This search looks among 9 crystals of space group Pm-3m that contain boron for one whose heat capacity at 300 K is 13.2 J/(K·mol of atoms) within 0.4 J/(K·mol of atoms), calculating candidates one by one with PBEsol in VASP.

The candidates and their volumes per atom, known from earlier calculations, are listed below.

| candidate | volume per atom (Å³) |
|---|---|
| LaRh3B | 15.07 |
| LaB6 | 10.07 |
| Sc3InB | 19.95 |
| YRh3B | 14.29 |
| CaB6 | 10.06 |
| Sc3SnB | 19.53 |
| SrB6 | 10.40 |
| ScRh3B | 13.50 |
| Ti3AlB | 15.15 |

Earlier results for crystals of space group Pm-3m that contain boron show that those with a larger volume per atom mostly have a higher heat capacity at 300 K, and this guided the choice of candidates.

Starting with Ti3AlB, the calculated heat capacity at 300 K is 21.0 J/(K·mol of atoms). The result is above the target, so CaB6, with a smaller volume per atom of 10.06 Å³, is calculated next and gives 13.5 J/(K·mol of atoms). This crystal therefore meets the target of 13.2 J/(K·mol of atoms), which completes the search after two runs.